Goal: among 13 crystals of space group Cm, find one with a maximum zone-centre phonon frequency without LO shift of 166 cm⁻¹, within 30 cm⁻¹. Maximum zone-centre phonon frequency without LO shift is calculated one candidate at a time with PET-OMat-S in UPET. For each candidate, volume per atom is already known from earlier calculations:

| candidate | volume per atom (Å³) |
|---|---|
| Ge2Sb2Te4Se | 31.603 |
| Ge2TeSe | 26.250 |
| Sc2Ga3BN6 | 11.437 |
| NbVAs4 | 17.450 |
| In5As3P2 | 28.325 |
| GaInS3 | 25.252 |
| ScAl2GaN4 | 11.900 |
| Fe3CoPt3 | 13.558 |
| Si2Ge3Sn5 | 29.132 |
| FeCo2NiB2 | 8.767 |
| Al2Ga3Sb3N2 | 20.511 |
| Si4Ge2Sn3C5 | 15.700 |
| AlGa4InP6 | 21.749 |

Guide for the selection: in earlier results for crystals of space group Cm, volumes per atom and maximum zone-centre phonon frequencies without LO shift mostly move in opposite directions. NbVAs4 is run first and gives 287 cm⁻¹. The result is above target, so AlGa4InP6, with a larger volume per atom of 21.749 Å³, is next. It gives 409 cm⁻¹. Against expectation, AlGa4InP6 lands further from the target. So volume per atom is not the only factor. Result too high. Next candidate Si2Ge3Sn5, volume per atom 29.132 Å³, larger than before. Result 340 cm⁻¹. This is too high, so a crystal with a larger volume per atom comes next: Ge2Sb2Te4Se, whose volume per atom is 31.603 Å³. It gives 162 cm⁻¹. 162 cm⁻¹ for Ge2Sb2Te4Se is within tolerance. Four runs in all.